Identifying a crystal among crystals that contain tantalum with a required Fermi velocity

This brief records a search among 8 crystals that contain tantalum for a Fermi velocity of 4.96 ×10⁵ m/s (tolerance 0.06 ×10⁵ m/s). Each candidate is calculated in turn with Elk at the AM05 level. The geometries were not optimised in these runs but taken from relaxations performed with PBE. Known values of mean atomic mass for the candidates are listed in the following table.

| candidate | structure | mean atomic mass (u) |
|---|---|---|
| TiTaC2 | P4/mmm | 63.21 |
| TaV | P2_1/m | 115.95 |
| TaGe | zinc blende | 126.79 |
| TaP | WC type | 105.96 |
| Ta2Cu | P4/mmm | 141.82 |
| TaV | R-3m | 115.95 |
| TaV | Cmmm | 115.95 |
| TaWN2 | Pmm2 | 98.20 |

The selection is guided by a trend seen in earlier results for crystals that contain tantalum: those with a higher mean atomic mass tend to have a lower Fermi velocity. The first result, for TaV (Cmmm), is 3.96 ×10⁵ m/s. Being too low, the last result points to a lower mean atomic mass. TaWN2, with 98.20 u, is calculated next and gives 4.97 ×10⁵ m/s. This crystal therefore meets the requirement, and the search concludes after two runs.